# Identifying, among crystals of space group P3m1 that contain tellurium, a crystal of given formation energy

The aim is to identify, among 14 crystals of space group P3m1 that contain tellurium, a crystal whose formation energy is -0.318 eV/atom within 0.030 eV/atom. Candidates are calculated sequentially with LDA, using VASP. Earlier calculations give the following values of volume per atom for the candidates.

| candidate | volume per atom (Å³) |
|---|---|
| HgCdTe2 | 33.4 |
| Zn5HgTe6 | 28.1 |
| MoSnTeS3 | 20.8 |
| Mg5CdTe3S3 | 26.9 |
| Ta4TeSe7 | 21.2 |
| Cd5HgTe6 | 33.2 |
| W2TeS3 | 18.7 |
| Be5CdTe3S3 | 19.2 |
| Zn3Te2Se | 25.3 |
| Hg8Te4SeS3 | 29.6 |
| GaAgTe2 | 29.5 |
| Mo2TeS3 | 18.6 |
| GaIn2Te4 | 32.0 |
| PdTeSe | 21.0 |

Within crystals of space group P3m1 that contain tellurium, earlier results associate a larger volume per atom mostly with a higher formation energy, which guides the choice. Starting with Ta4TeSe7, the calculated formation energy is -0.764 eV/atom. The result is too low. The next candidate therefore has a larger volume per atom: Hg8Te4SeS3, at 29.6 Å³, which gives -0.143 eV/atom. From the last two results, a linear estimate locates the target at a volume per atom of about 27.2 Å³. Mg5CdTe3S3, at 26.9 Å³, is the closest candidate left and gives -1.036 eV/atom. A straight line through the last two results places the target at a volume per atom of about 29.1 Å³. Of the remaining candidates, GaAgTe2 comes closest, at 29.5 Å³, and gives -0.108 eV/atom. Joining the two latest results by a straight line gives a volume per atom of roughly 28.9 Å³ for the target. Among those left, Zn5HgTe6, with 28.1 Å³, lies nearest. Its result is -0.337 eV/atom. The value is within the tolerance of the target, so this is the crystal that was looked for, and five runs were needed.